The target is a volume per atom of 11.55 Å³ for YAl3O6 (C2/m), with a tolerance of 0.02 Å³. The setting to be varied is the biaxial strain in the (001) plane. All runs use MACE-MPA-0 in MACE 0.3.16. Only the settings -1.5, -0.75, 0, +0.75 and +1.5 % can be computed. Values between them are not available.

We begin at 0 %. The result is 11.65 Å³. The current value is too high. We recall that stretching a crystal usually gives it more volume. This points to -1.5 % as the next setting, and the calculation gives 11.42 Å³. On a linear estimate, the target lies at about -0.65 %. The nearest setting we can use is -0.75 %. There the value is 11.54 Å³. That value falls within the tolerance, and the search stops here.